Using PBEsol in VASP, we search for the strain along [0001] under uniaxial stress at which the uniaxial stress of SnGeSiC (R3m) equals −2.036 GPa within 0.400 GPa. You can only run the calculation at the following settings: -2, -1, +1 and +2 %.

The calculation at +2 % comes out at 4.006 GPa. So far the value is too high. Since more stretching needs more tensile stress, the next run uses −1 %, which gives −2.149 GPa. That is close enough to the target of −2.036 GPa, and we stop after two runs.